The aim of this numerical experiment is to find, among 11 crystals of space group Fm-3m, one whose band gap is 3.70 eV within 0.20 eV. The band gap is calculated with PBEsol in the unnamed code, one candidate at a time.

Values of the shortest interatomic distance from earlier calculations are available for all candidates and are listed below.

```
candidate   shortest distance (Å)
Rb2ScAgCl6                   2.47
Cs2NaBiF6                    2.26
Rb2TlRhF6                    1.98
Mg2Sn                        2.92
LiScTl2Cl6                   2.46
Al2Au                        2.60
Zn6Mo                        2.68
Li3Bi                        2.88
Rb3P                         3.56
Cs2NaScCl6                   2.47
BeBr2                        2.77
```

In earlier results for crystals of space group Fm-3m, those with a larger shortest interatomic distance have mostly shown a smaller band gap, and the selection of candidates relies on this. The search starts with Li3Bi, whose band gap is calculated to be 0.39 eV. Since the result lies below the target, we turn to a crystal with a smaller shortest interatomic distance, namely Cs2NaBiF6 at 2.26 Å. It gives 4.97 eV. The straight line through the last two results hits the target near 2.43 Å in shortest interatomic distance. Of the crystals left, LiScTl2Cl6 is nearest, with 2.46 Å. It comes out at 3.72 eV. This lies within the tolerance around the target of 3.70 eV, so this crystal is the one sought, found after three runs.